Selecting from crystals that contain scandium by formation energy

The aim is to find which of 14 crystals that contain scandium has a formation energy of −2.69 eV/atom, within 0.10 eV/atom. The formation energy is calculated for one candidate at a time with HSE06 in VASP.

The mean nearest-neighbour distance of each candidate is known from earlier calculations and is listed below.

| candidate | mean nearest-neighbour distance (Å) |
|---|---|
| NaScS2 (R-3m) | 2.6624 |
| BaScNbSnO6 (R3m) | 2.1049 |
| ScAlIn2N4 (Cmmm) | 2.1831 |
| Ca2ScRuO6 (C2/m) | 2.0278 |
| ScAg2SbS4 (P2/m) | 2.6686 |
| Sc3Al3WO12 (R3) | 1.8982 |
| LaScAu2O4 (C2/m) | 2.0700 |
| ScAlO3 (R3c) | 1.9101 |
| Sc3AlGa4As8 (Pm) | 2.4926 |
| ScCuS2 (R-3m) | 2.2530 |
| ScAgO2 (R-3m) | 2.0867 |
| ScGaO3 (R3c) | 1.9573 |
| Ba2ScRuO6 (Fm-3m) | 2.1511 |
| ScGaAg2S4 (I-42m) | 2.3808 |

The choice is guided by earlier results for crystals that contain scandium: a higher formation energy is mostly found where the mean nearest-neighbour distance is larger.

The first candidate is ScAg2SbS4, with a formation energy of −0.76 eV/atom. To bring the value down, Ba2ScRuO6 is calculated next, with a smaller mean nearest-neighbour distance of 2.1511 Å. It yields −2.63 eV/atom. The result matches the target of −2.69 eV/atom within the tolerance, so this crystal is the one sought.